# The share of Al replaced by Sc that brings AlAgO2 (R-3m) to a chosen median optical transition energy

Which share of Al replaced by Sc puts the median optical transition energy of AlAgO2 (R-3m) at 7.38 eV, allowing 0.04 eV either way? Runs with r2SCAN (shifted to the HISS gap) in VASP provide the answer. The calculations could be run only at 0, 33.3, 66.7 and 100 %.

The first run, at 66.7 %, gives 7.76 eV.

So far the value is too high. To learn which way to move, we also run at 33.3 %. That gives 7.52 eV.

By a linear estimate, the target lies near 14 %. The next run uses the closest setting, 0 %. It returns 7.37 eV.

The value falls within the tolerance. With three runs, the search is complete.